The question is which share of Se replaced by S gives K2Se (antifluorite) a longitudinal speed of sound of 4.29 km/s, with a tolerance of 0.04 km/s. r2SCAN calculations in VASP settle it. Runs are restricted to 0, 25, 50, 75 and 100 %, and the search is confined to these settings.

First, 50 %: the run gives 3.88 km/s. The value is too low. One run gives no direction, so the next run is at 75 %, giving 4.09 km/s. Drawing a straight line through the last two results puts the target near 99 %. The run at 100 %, the nearest setting, gives 4.29 km/s. Since the result is within the tolerance, the search ends.